## Pressure as a control on the lattice parameter c of Tl (hcp)

This exercise finds the pressure giving Tl (hcp) a lattice parameter c of 5.4446 Å, within 0.0030 Å. All runs are r2SCAN calculations in VASP. Only the settings 0, 0.5, 1 and 2 GPa are available for runs.

At 0 GPa, the first calculation yields 5.4731 Å.

The value so far is too high. Since pressure usually shortens the lattice parameters, the next run uses 0.5 GPa. It gives 5.4587 Å.

The last two runs define a line that meets the target near 0.99 GPa. Running at 1 GPa, the nearest setting, gives 5.4441 Å.

This meets the target of 5.4446 Å within the tolerance, and the search stops.

The table gives each of these runs in the order in which they were carried out.

```
pressure (GPa),c (Å)
0,5.4731
0.5,5.4587
1,5.4441
```